The task is to find the biaxial strain in the (11-20) plane for which the in-plane stress of ScInO3 (P3m1) equals -5.4 GPa, allowing 0.5 GPa. Runs are done with r2SCAN in VASP. Possible settings for the runs: -2.4, -1.2, +1.2 and +2.4 % only.

At +1.2 % the result is 2.4 GPa.

As the value is too high and more stretching needs more tensile stress, the search moves to -2.4 %. This gives -5.1 GPa. Inside the tolerance, so search finished. Total: two runs.